At which pressure does the maximum zone-centre phonon frequency without LO shift of MgSiO3 (R-3) reach 804 cm⁻¹, within 3 cm⁻¹? Calculations with PET-OMAD-S in UPET 0.3.1 answer this. Calculations are available only at 0, 3, 6, 9 and 12 GPa.

At 0 GPa, the first run gives 774 cm⁻¹.

Too low at the end of the range: the first run leaves only one side to search. Running 3 GPa next gives 789 cm⁻¹.

A linear estimate from the last two runs puts the target near 6.0 GPa. The closest available setting is 6 GPa, which gives 803 cm⁻¹.

This meets the target of 804 cm⁻¹ within the tolerance after three runs.